HfC (rock salt): finding the share of Hf replaced by V for a given lattice parameter b

Which share of Hf replaced by V gives HfC (rock salt) a lattice parameter b of 2.93 Å, within 0.02 Å? Runs with PBEsol in GPAW 26.7.0 settle this. Calculations can only be run at the following settings: 0, 33.3, 66.7 and 100 %.

We start at 0 % and obtain 3.27 Å.
The first run, at the outermost setting, gave a value that is too high. With that, the search can only move in one direction. Next comes 33.3 %, with a result of 3.15 Å.
A straight line through the two latest results meets the target near 94 %, so the next run is at 100 %: 2.92 Å.
The result agrees with the target of 2.93 Å within the tolerance, so no further runs are needed.